Which of 12 crystals that contain gallium has a shear modulus of 23.9 GPa, within 0.3 GPa? We calculate the shear modulus for one candidate at a time, with PBE+D3(BJ) in the unnamed plane-wave code. The table lists the mean nearest-neighbour distance of each candidate as obtained in earlier calculations.

```json
[
  {"candidate": "GaIn3TeSe3", "structure": "Cm", "mean nearest-neighbour distance (Å)": 2.61},
  {"candidate": "GaInTe2", "structure": "P6_3mc", "mean nearest-neighbour distance (Å)": 2.70},
  {"candidate": "GaAgO2", "structure": "P4/mmm", "mean nearest-neighbour distance (Å)": 2.08},
  {"candidate": "GaTlTeSe", "structure": "P-6m2", "mean nearest-neighbour distance (Å)": 2.65},
  {"candidate": "GaIn3Se2S2", "structure": "Pm", "mean nearest-neighbour distance (Å)": 2.50},
  {"candidate": "GaInTe2", "structure": "R3m", "mean nearest-neighbour distance (Å)": 2.70},
  {"candidate": "GaIn3Se4", "structure": "Cm", "mean nearest-neighbour distance (Å)": 2.59},
  {"candidate": "Ga2TeSe", "structure": "P3m1", "mean nearest-neighbour distance (Å)": 2.51},
  {"candidate": "GaIn3SeS3", "structure": "Pm", "mean nearest-neighbour distance (Å)": 2.48},
  {"candidate": "Ga4TeSeS2", "structure": "P3m1", "mean nearest-neighbour distance (Å)": 2.44},
  {"candidate": "Ga3InSe4", "structure": "P2_1/m", "mean nearest-neighbour distance (Å)": 2.49},
  {"candidate": "GaS", "structure": "P6_3mc", "mean nearest-neighbour distance (Å)": 2.34}
]
```

In earlier results for crystals that contain gallium, the shear modulus is mostly lower where the mean nearest-neighbour distance is larger. This is used to pick candidates.

1. Ga2TeSe comes first and gives 18.0 GPa.
2. The value falls short, so we choose a smaller mean nearest-neighbour distance. GaAgO2, with 2.08 Å, gives 23.9 GPa.

This is the crystal that was looked for, and the search ends.